# Finding the strain along [110] under uniaxial stress that gives GeO2 (rutile) a chosen static permittivity

The task is to find the strain along [110] under uniaxial stress at which GeO2 (rutile) has a static permittivity of 13.90. A result within 0.07 counts. We use PBEsol in the unnamed code. Runs are possible at -2, -1, 0, +1 and +2 %, and at no other setting.

The first run is at 0 %. It gives 14.11. We are too high, and one point says nothing about the slope. Next we run at +2 %, and get 15.49. That moved us away from the target. We turn around and try -1 %. The result is 13.77. None of the settings gives a result within the tolerance. The target of 13.90 is bracketed by the neighbours -1 % and 0 %. Of these, -1 % comes closest, with 13.77. If we join the two results by a straight line, the target sits at about -0.6 %.